### Finding the biaxial strain in the (001) plane at which Bi3As5Te6 (Pm) reaches a target density

Which biaxial strain in the (001) plane gives Bi3As5Te6 (Pm) a density of 6.85 g/cm³? We accept results within 0.01 g/cm³. The calculations use VASP with r2SCAN. The available settings are -2, -1, 0, +1 and +2 %. Runs at any other setting are not possible.

We begin with -1 % and obtain 6.92 g/cm³. From physics we know that stretching a crystal usually lowers its density. The current value is too high, so we move to 0 %. The result is 6.89 g/cm³. A straight line through the last two runs reaches the target at about +1.3 %. The nearest available setting is +1 %. It gives 6.85 g/cm³. This meets the target. The search is over after three runs.

The table below lists all runs in the order they were made.

| strain (%) | density (g/cm³) |
|---|---|
| -1 | 6.92 |
| 0 | 6.89 |
| 1 | 6.85 |